**Finding the share of O replaced by N that gives BaCuO2 (Cmcm) a set distance to the site's neighbours**

At which share of O replaced by N does the distance to the site's neighbours of BaCuO2 (Cmcm) come to 1.845 Å, within 0.001 Å? We find out with r2SCAN in VASP. Only a fixed set of settings is available: 0, 6.25, 12.5 and 25 %.

The search starts at 25 %, with a result of 1.834 Å. With the first run placed at the extreme end of the range and its result too low, the search could only move in one direction. 6.25 % was therefore tried next, giving 1.849 Å. The last two runs give a linear estimate of about 11.3 %. We choose 12.5 %, the closest setting, and find 1.842 Å. The target of 1.845 Å sits between the results of 6.25 % and 12.5 %, two adjacent settings. Neither is close enough. So the search stops here. The nearer one is 12.5 %, which gives 1.842 Å. A straight line between them meets the target at about 9.8 %.